Search over biaxial strain in the (0001) plane for a target volume per atom in SnC (P6_3mc)

At which biaxial strain in the (0001) plane does the volume per atom of SnC (P6_3mc) reach 16.315 Å³, within 0.040 Å³? Calculations with PBEsol in the unnamed plane-wave code answer this. At settings other than -1.6, -0.8, 0, +0.8 and +1.6 %, no runs can be done.

With 0 % as the starting point, the value is 15.919 Å³.

The value so far is too low. Since stretching a crystal usually gives it more volume, the next run moves to +1.6 %, which gives 16.337 Å³.

The target of 16.315 Å³ is met within the tolerance, and the search is complete after two runs.